The task is to find, among 9 crystals with the zinc-blende structure, a crystal whose minimum direct gap is 3.720 eV to within 0.080 eV. The minimum direct gap is computed with TASK in GPAW, one crystal after another. Before the calculations, all structures were relaxed with a different method, r2SCAN. The mean atomic mass is already known for every candidate and is listed below.

```
candidate  mean atomic mass (u)
AlAs                       51.0
SiGe                       50.4
BSb                        66.3
BN                         12.4
InSb                      118.3
BP                         20.9
GaN                        41.9
AlP                        29.0
BAs                        42.9
```

What we know from crystals with the zinc-blende structure is that a higher mean atomic mass tends to come with a smaller minimum direct gap. The choice of candidates follows from this.

1. Starting with InSb, we find a minimum direct gap of 0.362 eV.
2. With the value too low, the next choice is BSb, which has a lower mean atomic mass of 66.3 u and gives 3.109 eV.
3. Drawing a straight line through the last two results, we expect the target at a mean atomic mass of roughly 54.7 u. We take AlAs (51.0 u) and obtain 3.735 eV.

The calculation for AlAs gives 3.735 eV, which meets the target of 3.720 eV, after three runs.